For ZrH2 (I4/mmm), the share of Zr replaced by Ti is sought at which a transverse speed of sound of 2.344 km/s is obtained, with a tolerance of 0.004 km/s. All runs were carried out with PBEsol in VASP. The set of settings for which runs are possible is limited to 0, 25, 75 and 100 %.

The first calculation, at 100 %, gives 2.595 km/s. With the first run placed at the extreme setting and its value too high, all remaining candidates lay on one side. Of these, 75 % was calculated next and yielded 2.423 km/s. The previous step went in the right direction but not far enough. The next calculation is therefore performed further on, at 25 %, and gives 2.345 km/s. The result therefore agrees with the target of 2.344 km/s within the tolerance, so no further runs were made. In total, three runs were required.

In the following table, every run described above is reported in the order of execution.

```
share replaced (%)  transverse speed of sound (km/s)
100                                            2.595
75                                             2.423
25                                             2.345
```